Goal: a density of 3.894 g/cm³ for SiGe (zinc blende), within 0.200 g/cm³, set by share of Si replaced by Pb. All runs are PET-MAD-S 1.6 calculations in UPET. Permitted settings for the runs are 0, 25, 50, 75 and 100 %. Intermediate values are not available.

A first calculation at 75 % yields 6.688 g/cm³. The result exceeds the target. A second run at 100 %, to find the direction, gives 7.197 g/cm³. Reversing direction to 50 % gives 6.014 g/cm³.

The step moved toward the target but fell short, so 25 % is next: 5.097 g/cm³. The trend is correct but the target is not reached. At 0 %: 3.905 g/cm³. With this result inside the tolerance, the search ends. It took five runs.

The table gives every run from the preceding steps, ordered as they were performed.

```
share replaced (%)  density (g/cm³)
75                            6.688
100                           7.197
50                            6.014
25                            5.097
0                             3.905
```